Sought: the biaxial strain in the (001) plane at which Ti4TeS7 (Pm) has a density of 3.841 g/cm³, within 0.009 g/cm³. Calculated with PBE+D3(BJ) in VASP 6.6.1. The available settings are limited to -2, -1, 0, +1 and +2 %.

A first run at 0 % yields 3.884 g/cm³. The value so far is too high. Since stretching a crystal usually lowers its density, the next run uses +2 %, which gives 3.804 g/cm³.

A linear estimate through the last two results gives about +1.1 %. Nearest available is +1 %: 3.843 g/cm³. This meets the target within the tolerance. The search ends after three runs.